Selecting among point defects in crystals that contain osmium by defect formation energy

The question to be answered is which of 11 point defects in crystals that contain osmium has a defect formation energy of 3.086 eV, within 0.100 eV. The defect formation energy is calculated for one candidate at a time with PET-MAD-S 1.6 in UPET 0.3.1.

Earlier calculations give the maximum shift of a host atom of the candidates, which is tabulated below.

| candidate | crystal structure | defect | max. shift of a host atom (Å) |
|---|---|---|---|
| Cd3Os4Si3 | C2/m | Si vacancy (next to 2 Cd, 5 Os and 5 Si), cell of 29 atoms | 0.341 |
| Zr2CuOs | P4/mmm | Cu vacancy, cell of 31 atoms | 0.044 |
| OsB2 | Pmmn | H interstitial, cell of 25 atoms | 0.034 |
| Li2IrOsO6 | R-3 | Ir-on-Os antisite, cell of 40 atoms | 0.076 |
| Os | hcp | H interstitial, cell of 37 atoms | 0.032 |
| LaOs4As12 | Im-3 | Os-on-As antisite, cell of 34 atoms | 0.124 |
| TiOs | CsCl type | Ti vacancy, cell of 31 atoms | 0.083 |
| CsOs2O6 | Fd-3m | Cs vacancy, cell of 35 atoms | 0.153 |
| TiOsP | P-62m | P vacancy (next to 3 Os and 6 Ti), cell of 26 atoms | 0.428 |
| ThOsSi3 | I4mm | Os vacancy, cell of 24 atoms | 0.191 |
| Al4RuOs | C2/m | Ru-on-Os antisite, cell of 36 atoms | 0.013 |

The selection is guided by earlier results for point defects in crystals that contain osmium, in which a larger maximum shift of a host atom mostly accompanies a higher defect formation energy.

The first candidate is the H interstitial in OsB2, and its defect formation energy is found to be 1.622 eV. The value lies below the target. A candidate with a larger maximum shift of a host atom is therefore needed, and the Os vacancy in ThOsSi3, with 0.191 Å, is calculated, giving 2.340 eV. The linear estimate from the last two results is a maximum shift of a host atom of about 0.354 Å. Since the Si vacancy in Cd3Os4Si3, at 0.341 Å, is the closest candidate remaining, it is calculated next, giving 2.989 eV. The search is concluded here, as this crystal gives the required value.